Choice of biaxial strain in the (100) plane for a set volume per atom of Ba2ZrTiO6 (Amm2)

This entry seeks the biaxial strain in the (100) plane at which Ba2ZrTiO6 (Amm2) has a volume per atom of 13.99 Å³. A deviation of 0.04 Å³ is accepted. The runs use PBE in the unnamed code. Only the settings -2, -1, 0, +1 and +2 % are available for runs.

Starting at 0 % gives a value of 14.37 Å³. It is known that stretching a crystal usually gives it more volume. The value reached so far is too high. The next run therefore uses −2 %. Its result is 13.98 Å³. This lies within the tolerance, and the search ends. The exact target of 13.99 Å³ corresponds to roughly −1.95 %. This follows from interpolation between the runs.